# Search for the biaxial strain in the (001) plane at which ZnSe (zinc blende) reaches a target in-plane stress

The biaxial strain in the (001) plane at which the in-plane stress of ZnSe (zinc blende) equals 0.62 GPa within 0.10 GPa is sought. Calculations are carried out with AM05 in SIESTA. No setting other than -2, -1, +1 and +2 % can be used in a run.

The first run is made at -2 % and gives -1.47 GPa. The next setting is -1 %, since the value so far is too low and more stretching needs more tensile stress. The run with -1 % returns -0.70 GPa.

From a linear estimate based on the last two results, the target is expected near +0.7 %. The closest setting that can be used is +1 %, where 0.67 GPa is obtained. This result is accepted as within the tolerance, and the search is concluded.